Suppose we want a crystal with a minimum direct gap of 2.79 eV, give or take 0.08 eV, among 14 crystals of three elements. We calculate the minimum direct gap of the candidates one by one with PBE+D3(BJ), using PySCF. Keep in mind that a different method, PBE, was used to relax the crystal structures before these calculations were done.

The table below gives the known mean atomic mass of each candidate.

| candidate | structure | mean atomic mass (u) |
|---|---|---|
| Al5As4P | R3m | 47 |
| AlInP2 | P3m1 | 51 |
| LiAgF2 | P3m1 | 38 |
| LiAgF2 | I-42d | 38 |
| Cd4Te3Se | P3m1 | 114 |
| Al2AsP | P-4m2 | 40 |
| In2CdSe4 | I-42m | 94 |
| Al6As5P | Cm | 47 |
| CsKBr2 | R-3m | 83 |
| Rb2SnBr6 | Fm-3m | 85 |
| AlIn3P4 | Pmm2 | 62 |
| Si5SnC6 | R3 | 28 |
| LiAgF2 | P6_3/mmc | 38 |
| Al3SbAs2 | Imm2 | 59 |

A useful guide here comes from earlier results for crystals of three elements. In these, a higher mean atomic mass is mostly found together with a smaller minimum direct gap, and we chose candidates accordingly.

We start with LiAgF2 (P6_3/mmc). Its minimum direct gap is 2.03 eV. This is too low, so we next take a crystal with a lower mean atomic mass: Si5SnC6, whose mean atomic mass is 28 u. It gives 2.74 eV. This is the crystal we were looking for, so the search ends here after two runs.